# A screen of indium-doped crystals for a chosen change in volume per atom

We search 12 indium-doped crystals for one with a change in volume per atom of 2.6 % to within 0.1 %. Candidates are calculated one after another using PET-OMat-S in UPET. The distance to the site's neighbours of each candidate is known from earlier calculations and is listed in the following table.

| candidate | crystal structure | defect | mean distance to neighbours (Å) |
|---|---|---|---|
| Ti3PbO7 | P2_1/m | In-doped, cell of 44 atoms | 2.1845 |
| CrMo3N4 | P-6m2 | In-doped, cell of 32 atoms | 2.3337 |
| AlGaO3 | C2/m | In-doped, cell of 30 atoms | 2.0345 |
| ZnSnSb2 | I-42d | In-doped, cell of 32 atoms | 2.8502 |
| HfTe2 | Fd-3m | In-doped, cell of 48 atoms | 3.0136 |
| CuAgHgSiSe4 | I-4 | In-doped, cell of 32 atoms | 2.7755 |
| Zn2SiGeAs4 | I-4 | In-doped, cell of 32 atoms | 2.6101 |
| SiC | R3m | In-doped, cell of 40 atoms | 2.1261 |
| Mg2TiSiO6 | R3 | In-doped, cell of 40 atoms | 2.1662 |
| AlGa2P3 | P3m1 | In-doped, cell of 48 atoms | 2.5224 |
| Si2Ge3Sn | I-4m2 | In-doped, cell of 30 atoms | 2.6148 |
| Nb3Al | Pm-3n | In-doped, cell of 32 atoms | 2.9964 |

Earlier results for indium-doped crystals show a tendency for the change in volume per atom to be smaller when the distance to the site's neighbours is larger. This is used to guide the selection.

1. For In-doped Nb3Al, the first candidate, the change in volume per atom comes out as 0.9 %.
2. Since the result is too low, the next candidate should have a smaller distance to the site's neighbours. We choose In-doped AlGa2P3, with 2.5224 Å, and obtain 1.0 %.
3. With the result below the target, we continue with In-doped SiC, whose distance to the site's neighbours is smaller at 2.1261 Å. It gives 2.6 %.

For In-doped SiC we obtain 2.6 %, which meets the target after three runs.